The biaxial strain in the (0001) plane at which the volume per atom of ZrSe2 (CdI2 type) reaches 25.5 Å³, within 0.1 Å³, is sought by calculations with PBE+D3(BJ) in VASP. Only the settings 0, +1, +2 and +3 % are available for runs.

The first run, at 0 %, gives 24.4 Å³.

The value obtained so far is too low. Since stretching a crystal usually gives it more volume, +2 % was run next, and 25.1 Å³ was obtained.

A straight-line estimate through the last two points gives about +3.1 %. The nearest available setting is +3 %, and it yields 25.5 Å³.

The target of 25.5 Å³ is thereby met within the tolerance. No further runs are needed.